Runs with PBE in VASP are to find the biaxial strain in the (010) plane at which the strain normal to the plane of VWO4 (P2_1/c) is −0.867 %, within 0.200 %. Runs are possible only at -1.6, -0.8, +0.8 and +1.6 %.

At −0.8 % the result is 0.936 %.

A crystal that is stretched in a plane usually gets thinner across it. With the value too high, this points to +1.6 %, which gives −1.904 %.

A straight line through the last two results points to about +0.72 %. +0.8 % is the nearest setting and gives −0.946 %.

This lies within tolerance. No further runs are needed.

The runs are collected in the table below, earliest first.

```
strain (%)  normal strain (%)
−0.8                    0.936
1.6                    −1.904
0.8                    −0.946
```